**Finding a crystal with a given volume per atom among crystals that contain aluminium**

Goal: one of 11 crystals that contain aluminium with a volume per atom of 24.4 Å³, within 0.5 Å³. Candidates are calculated singly with PBE in VASP 6.6.1.

The candidates and their known mean atomic mass are as follows.

```
candidate           mean atomic mass (u)
AlGaIn2AsP3 (Pmm2)                  61.8
TiAl4Co2Mo (Pmm2)                   46.2
AlGa2InP4 (P-42m)                   50.6
HoErAl5Co (R3m)                     65.8
AlGaInN3 (Pmm2)                     42.3
Sc4AlInN6 (Pmmn)                    33.8
ZnAl4Cu (I422)                      39.5
AlGaIn2N4 (I-4)                     47.8
RbHf2AlS6 (P4/mmm)                  66.2
Al4GaN5 (R3m)                       24.8
TmMnAl9 (P6_3/mmc)                  42.4
```

In earlier results for crystals that contain aluminium, the volume per atom was mostly larger when the mean atomic mass was higher. This guides the search.

1. My first run is for TmMnAl9, and the result is 17.5 Å³.
2. Since this falls short, the next candidate should have a higher mean atomic mass. I choose AlGaIn2AsP3, at 61.8 u, and get 24.2 Å³.

This is the crystal I was looking for, so the search ends here.